Using HSE06@PBE in GPAW, we determined the share of O replaced by S required for the band gap of Si2SnO6 (C2) to equal 3.13 eV within 0.05 eV. All calculations were carried out on structures relaxed beforehand with PBEsol. Runs are available at 0, 33.3, 50, 83.3 and 100 % and at no other settings.

The first run was performed at 0 % and gave 5.22 eV. An extreme setting was used for the first run, and its value exceeded the target. The remaining candidates therefore all lay to one side of it. Moving to 50 % gave 3.10 eV. With this value inside the tolerance, the search was concluded.